The goal is a density of 10.5 g/cm³, within 0.4 g/cm³. We test 14 crystals of three elements one by one, using LDA in VASP.

The known mean atomic masses of the candidates are as follows.

```
candidate,structure,mean atomic mass (u)
TaV2N3,P-6m2,54.14
InAgO,P4/mmm,79.56
ZrVSi2,P4/mmm,49.58
SrRhGe3,I4mm,81.68
GaInBi2,R3m,150.63
SrPbO2,Pmc2_1,81.70
LuPtBi,half-Heusler,193.01
HfSi3O8,R3m,32.56
ScInN2,Pmmn,46.95
NaYF4,R-3m,31.31
TaWC2,P4/mmm,97.20
TiMoSi2,Pmm2,50.00
PtMoSi,half-Heusler,106.37
MgZnSe2,P-4m2,61.91
```

The choice follows a trend from earlier results for crystals of three elements: where the mean atomic mass is higher, the density is mostly higher.

1. The first candidate is ZrVSi2. Its density comes out at 5.0 g/cm³.
2. Below the target, the search moves to a higher mean atomic mass and takes PtMoSi (106.37 u). This gives 10.6 g/cm³.

This crystal is the one sought, and the search stops.